In this protocol the band gap of 10 crystals of space group Cm that contain phosphorus is calculated one crystal after the other with PBEsol in Quantum ESPRESSO 7.5 until one of them reaches 1.03 eV within 0.06 eV.

Already available for every candidate is the mean atomic mass, listed in the following table.

| candidate | mean atomic mass (u) |
|---|---|
| In5BP3N3 | 60 |
| Ga2Sb2As3P | 80 |
| ScGa2In3P6 | 60 |
| Al6SbAsP4 | 40 |
| Al3Ga2As3P2 | 51 |
| Al4GaInP6 | 40 |
| In6PN5 | 66 |
| AlInP2 | 51 |
| Ta2NbPO10 | 46 |
| TaNb3As4P4 | 74 |

Earlier results for crystals of space group Cm that contain phosphorus show that those with a higher mean atomic mass mostly have a smaller band gap, and this guides the choice of the next candidate.

The calculation for Ga2Sb2As3P, the first candidate, yields 0.00 eV.

To raise the value toward the target, a crystal with a lower mean atomic mass is chosen next: In5BP3N3, at 60 u, which gives 0.00 eV.

Since the result lies below the target, we turn to a crystal with a lower mean atomic mass, namely Al6SbAsP4 at 40 u. It gives 1.01 eV.

That agrees with the target of 1.03 eV closely enough, so this is the crystal in question, and the search stops.